### Finding the pressure that gives NaSbF6 (Fm-3m) a desired band gap

To find out which pressure gives NaSbF6 (Fm-3m) a band gap of 6.61 eV, within 0.03 eV, we carry out a series of r2SCAN calculations in VASP. Calculations are available only at the following settings: 0, 2.5, 5 and 10 GPa.

At 0 GPa, the first run gives 6.11 eV.

The opening run was placed at the edge of the range of settings. Its result fell short of the target, which leaves only the settings on one side to explore. Moving to 2.5 GPa gives 6.24 eV.

The last two runs, joined by a straight line, suggest about 9.6 GPa. We therefore try 10 GPa, the nearest available setting, which gives 6.61 eV.

That is close enough to the target of 6.61 eV, and the search stops.